Volume per atom of MgCN2 (R-3m) as a function of strain along [0001] under uniaxial stress

Below, the strain along [0001] under uniaxial stress is varied for MgCN2 (R-3m) until its volume per atom lies within 0.005 Å³ of 10.630 Å³. The calculations were done in VASP 6.6.1 with r2SCAN+rVV10. Calculations are available only at the following settings: -3, -2, -1 and 0 %.

We start at 0 %, which gives 10.709 Å³. At this point the result is too high. It is known that stretching a crystal usually gives it more volume. The search therefore continues with -2 %, and the value becomes 10.632 Å³. This meets the target within the tolerance. In total the search took two runs.